Searching among films with (11-20) faces for a chosen ionisation energy

Among 8 films with (11-20) faces, I looked for one with an ionisation energy of 4.632 eV within 0.030 eV, calculating the ionisation energy with rev-vdW-DF2 in CP2K 2026.2 for one candidate at a time. The following table gives the previously calculated band gap for each candidate.

```
candidate,crystal structure,film,band gap (eV)
ZnCdTe2(11-20),P3m1,8.8 Å,1.72
AlBN2(11-20),–,"7 Å, N at the surface",2.42
Pb2SeS(11-20),R-3m,4.3 Å,1.60
InBSbN(11-20),P3m1,7.2 Å,0.18
Al5B5Sb2N8(11-20),–,"7 Å, Sb at the surface",1.04
CdHgS2(11-20),P3m1,8.3 Å,1.27
AlGaAsN(11-20),P3m1,3.6 Å,2.15
GeSnTeSe(11-20),R3m,6.3 Å,0.65
```

Within films with (11-20) faces, earlier calculations show that the ionisation energy mostly rises together with the band gap, such that a larger band gap means a higher ionisation energy. The search followed this trend.

I began with Al5B5Sb2N8(11-20) and found an ionisation energy of 4.979 eV.

Since the result is above the target, the next candidate was GeSnTeSe(11-20), with a smaller band gap of 0.65 eV. This gave 4.738 eV.

This is too high, so I turned to a crystal with a smaller band gap: InBSbN(11-20), whose band gap is 0.18 eV. It gave 4.436 eV.

The search did not yield a crystal with the target value of 4.632 eV. From the trend in my results and the rule I followed, the band gap of such a crystal should lie between 0.18 eV and 0.65 eV, but no candidate that I have not yet computed falls there. The closest was GeSnTeSe(11-20), with 4.738 eV.